One candidate at a time, PBE calculations in GPAW give the density of 13 crystals that contain nitrogen, until one reaches 5.74 g/cm³ within 0.10 g/cm³. For every candidate, the mean atomic mass is known in advance:

| candidate | structure | mean atomic mass (u) |
|---|---|---|
| Zr3Si3N8 | R-3m | 33.57 |
| Sc3AlN | Pm-3m | 35.17 |
| ZrAlN2 | P-3m1 | 36.55 |
| AlGa2N3 | P3m1 | 34.74 |
| Sc2Al3InN6 | Amm2 | 30.81 |
| ScAlN2 | P4/mmm | 24.99 |
| Na4BrN | P-6m2 | 30.98 |
| ScInN2 | P-3m1 | 46.95 |
| Zr3N4 | Fd-3m | 47.10 |
| MgSiN2 | R3m | 20.10 |
| InBN2 | P-4m2 | 38.41 |
| NaFeN | P6_3mc | 30.95 |
| ZrHf2C2N | P3m1 | 81.04 |

Among crystals that contain nitrogen, a higher mean atomic mass has mostly gone with a higher density in earlier results, and the search uses this. Starting with Sc3AlN, we obtain a density of 3.40 g/cm³. To raise the result, we choose Zr3N4, whose mean atomic mass of 47.10 u is higher. The calculation gives 5.74 g/cm³. Its value matches the target of 5.74 g/cm³ within the tolerance, so this is the crystal the search looked for.